Which of the crystals of space group C2/m that contain palladium meets the Young's modulus requirement

Goal: pick, from 11 crystals of space group C2/m that contain palladium, a crystal with a Young's modulus of 30.8 GPa within 5.0 GPa. The Young's modulus comes from PET-OMat-S runs in UPET 0.3.1, one candidate at a time.

The table below lists the formation energy of each candidate from earlier calculations.

```
candidate    formation energy (eV/atom)
Co3PdSi8                         −0.399
NiPd                              0.021
Fe3Ni2Pd                          0.008
FePd3                            −0.079
FeCo2Pd2                          0.024
AuPd3Sn4                         −0.427
Au3Pd2                           −0.100
Co5Pd3                            0.080
Pd3Pt2                           −0.042
Cd4Pd3                           −0.225
Cu3Au4PdSn4                      −0.169
```

The choice draws on earlier results for crystals of space group C2/m that contain palladium: where the formation energy is higher, the Young's modulus is mostly higher as well.

First, Au3Pd2 yields 89.5 GPa. That is too high, so the next candidate has a lower formation energy: Cd4Pd3, at −0.225 eV/atom. It gives 27.6 GPa. This crystal fits the target of 30.8 GPa, and the search stops here.